The aim was to find, among 10 crystals that contain magnesium, one whose minimum direct gap is 0.771 eV to within 0.050 eV. I used LDA in VASP and calculated one candidate at a time. The table below lists the formation energy of each candidate, taken from earlier calculations.

```
candidate           formation energy (eV/atom)
Mg5SeS4 (I4/mmm)                       −1.5322
Mg2ZnSeS2 (Cm)                         −1.2014
Mg3Zn5Te6Se2 (R3m)                     −0.6098
MgZn3Be2Se6 (P31m)                     −0.7913
MgZn3O4 (C2/m)                         −1.9987
MgTiN2 (I-42d)                         −1.5165
Mg2Sc2AlGaO8 (Pm)                      −3.2978
Mg6SeS5 (P3m1)                         −1.4674
Mg3ZnTe4 (P-43m)                       −0.7138
Mg2Zn3Te4Se (Imm2)                     −0.6145
```

For crystals that contain magnesium, earlier results indicate that a higher formation energy mostly goes with a smaller value of minimum direct gap, and I chose the candidates with this in mind.

My first calculation was for Mg2Sc2AlGaO8. The result is 3.858 eV. That is too high, so I turned next to a crystal with a higher formation energy: Mg3Zn5Te6Se2, whose formation energy is −0.6098 eV/atom. It gives 0.758 eV. This crystal is the one I was looking for.